### Setting the strain normal to the plane of W (bcc) by variation of biaxial strain in the (001) plane

Task: find the biaxial strain in the (001) plane at which W (bcc) has a strain normal to the plane of 1.32 % (tolerance 0.20 %). Calculations are run with PBEsol in the unnamed code. Calculations can be carried out at -3, -1.5, +1.5 and +3 % and at no other settings.

At +3 %, -2.11 % is obtained. The value so far is too low. Since a crystal that is stretched in a plane usually gets thinner across it, the next setting was taken on the side this indicates: +1.5 %, which gave -1.15 %. By a straight line through the two latest results, the target lies at about -2.4 %. The run at -3 %, nearest to it, gives 2.51 %. The last two runs, joined by a straight line, put the target near -1.5 %. At -1.5 %, the nearest available setting, 1.22 % is obtained. This meets the target of 1.32 % within the tolerance. No further runs were made.